Tuning the volume per atom of AlGaInAs3 (Pmm2) through the strain along [001] under uniaxial stress

This section searches for the strain along [001] under uniaxial stress at which AlGaInAs3 (Pmm2) has a volume per atom of 24.56 Å³, within 0.01 Å³. The runs use PBEsol in GPAW 26.7.0. The data set covers -0.75, 0, +0.75 and +1.5 % and no intermediate settings.

First, at -0.75 %: 24.50 Å³. It is known that stretching a crystal usually gives it more volume. With the current value too low, the next setting is 0 %, and it gives 24.56 Å³. This is within the tolerance, so the search ends here.